Candidates: 12 films that contain oxygen. The electron affinity of each is calculated in turn with LDA in CP2K until one reaches 4.58 eV within 0.10 eV. Structures: relaxed in advance with PBEsol, not with the method used for these values. Known band gaps of the candidates, from earlier calculations, are as follows.

```
candidate,crystal structure,film,band gap (eV)
AlInO3(10-10),P6_3/mmc,5.6 Å,1.4
MgZnO2(11-20),P3m1,9.8 Å,2.0
CdSO4(100),Pmn2_1,9.8 Å,2.7
KLaTi2O6(100),I-42m,5.5 Å,3.0
CaMgO4(001),P2_1/c,5.2 Å,3.1
SiGeN2O(001),P2_1,4.8 Å,2.6
MgZn3O4(010),Cm,8.1 Å,1.6
La2YCu3O6(110),C2/m,3.6 Å,1.8
ZrSO(001),P2_13,11.4 Å,1.8
Mg3ZnO4(11-20),R-3m,7.5 Å,1.2
GaInCu2O4(11-20),P-3m1,7.8 Å,0.2
Zn3CdO4(11-20),P3m1,6.6 Å,1.1
```

Within films that contain oxygen, earlier results link a larger band gap to a smaller electron affinity in most cases. The selection relies on this.

First run: SiGeN2O(001), giving 4.33 eV. Since the value falls short of the target, MgZnO2(11-20) is chosen next for its smaller band gap of 2.0 eV. Result: 4.06 eV. The rule of thumb fails for MgZnO2(11-20), whose result moved away from the target. The band gap is not the sole influence. Further candidates follow. Since the value falls short of the target, MgZn3O4(010) is chosen next for its smaller band gap of 1.6 eV. Result: 4.56 eV. This crystal meets the target of 4.58 eV within tolerance. The search ends after three runs.